Which of 15 crystals that contain yttrium has a transverse speed of sound of 1.676 km/s, within 0.100 km/s? We calculate the transverse speed of sound one candidate at a time with PET-OMat-S in UPET. Earlier calculations give the mean nearest-neighbour distance of each candidate:

```json
[
  {"candidate": "GdYAs2", "structure": "R-3m", "mean nearest-neighbour distance (Å)": 2.9300},
  {"candidate": "YRu3Pb2", "structure": "P6/mmm", "mean nearest-neighbour distance (Å)": 2.8329},
  {"candidate": "Y4Ti2MnCuO12", "structure": "P-1", "mean nearest-neighbour distance (Å)": 2.0256},
  {"candidate": "YGa9In2N12", "structure": "P1", "mean nearest-neighbour distance (Å)": 1.9856},
  {"candidate": "YSc4N5", "structure": "C2/m", "mean nearest-neighbour distance (Å)": 2.2403},
  {"candidate": "LiYTe2", "structure": "R3m", "mean nearest-neighbour distance (Å)": 2.8688},
  {"candidate": "YNbO4", "structure": "Cmmm", "mean nearest-neighbour distance (Å)": 2.0502},
  {"candidate": "Y2O3", "structure": "P-4m2", "mean nearest-neighbour distance (Å)": 2.2740},
  {"candidate": "Y2AlInN4", "structure": "P-4m2", "mean nearest-neighbour distance (Å)": 2.1358},
  {"candidate": "YScIn2N4", "structure": "Fmmm", "mean nearest-neighbour distance (Å)": 2.3224},
  {"candidate": "YCoO3", "structure": "Pnma", "mean nearest-neighbour distance (Å)": 2.0021},
  {"candidate": "GdYBi2", "structure": "R-3m", "mean nearest-neighbour distance (Å)": 3.1824},
  {"candidate": "YScN2", "structure": "Fd-3m", "mean nearest-neighbour distance (Å)": 2.3376},
  {"candidate": "CaY2Te3Se", "structure": "Pm", "mean nearest-neighbour distance (Å)": 2.9987},
  {"candidate": "YHfFe4", "structure": "F-43m", "mean nearest-neighbour distance (Å)": 2.6433}
]
```

Among crystals that contain yttrium, previous calculations indicate that those with a larger mean nearest-neighbour distance tend to have a lower transverse speed of sound. The search uses this trend.

For YSc4N5, the first candidate, the transverse speed of sound comes out as 5.489 km/s. Since the value lies above the target, we choose CaY2Te3Se, a crystal with a larger mean nearest-neighbour distance (2.9987 Å). It returns 2.146 km/s. A straight line through the last two results puts the target at a mean nearest-neighbour distance of about 3.1053 Å. Of the remaining candidates, GdYBi2 comes nearest (3.1824 Å) and gives 1.732 km/s. After three runs, this crystal is identified as the one sought.